Of 15 crystals with the Heusler structure that contain ruthenium, one with a volume per atom of 12.41 Å³, within 0.10 Å³, is sought. Each candidate is calculated in turn with PET-OMat-S in UPET.

Each candidate, with its mean atomic mass, which is already known:

```
candidate,mean atomic mass (u)
GaNi2Ru,72
AlCuRu2,73
FeRu2Pb,116
TaRu2W,142
NiAg2Ru,94
NiRuGe2,76
TiAlRu2,69
TaFeRu2,110
ScTaRu2,107
AlGaRu2,75
V2RuMo,75
AlRu2Mo,81
V2RuRe,97
CdNi2Ru,83
AlCo2Ru,61
```

For crystals with the Heusler structure that contain ruthenium, earlier results indicate that mean atomic mass and volume per atom mostly rise together: a higher mean atomic mass usually means a larger volume per atom. The next candidate is picked on this basis. Run 1, AlRu2Mo: 14.25 Å³. The result exceeds the target. Next: TiAlRu2, whose mean atomic mass is lower (69 u). Result: 14.11 Å³. Too high, so a crystal with a lower mean atomic mass is next: AlCo2Ru, with mean atomic mass 61 u. It gives 12.46 Å³. This meets the target of 12.41 Å³, so the search ends with this crystal.